**Searching among crystals that contain indium for a crystal with a chosen band gap**

Calculations at the PBE level in VASP 6.6.1 are used here to find, one by one, which of 14 crystals that contain indium has a band gap of 0.23 eV, within 0.05 eV. Before these calculations, all structures were relaxed with PBEsol. The mean atomic mass is already known for each candidate and is listed below.

| candidate | mean atomic mass (u) |
|---|---|
| Sc3Al2InN6 (C2/m) | 32 |
| In3Pb5 (P3m1) | 173 |
| YInPt2Bi (P4/nmm) | 161 |
| Ga3InSb2AsP (Cm) | 84 |
| Y2Sc3InN6 (Cm) | 43 |
| Sc3InN4 (C2/c) | 38 |
| Ca3In2As4 (Pnnm) | 72 |
| AlInO3 (C2/m) | 38 |
| GaIn (CsCl type) | 92 |
| LaIn2SbO6 (R32) | 59 |
| Al2Ga3InAs2N4 (P1) | 49 |
| GaIn2AsN2 (Imm2) | 67 |
| InAgS2 (I-42d) | 72 |
| Sc2InN3 (Immm) | 41 |

Guiding the choice is a rule from earlier results for crystals that contain indium: as mean atomic mass rises, band gap mostly falls.

1. A first calculation on GaIn yields 0.00 eV.
2. Too low. Next is Ga3InSb2AsP, whose mean atomic mass of 84 u is lower, with a result of 0.00 eV.
3. Since the result is too low, Ca3In2As4 is chosen next for its lower mean atomic mass of 72 u, and it gives 0.24 eV.

This crystal is the one that was looked for, and the search ends here.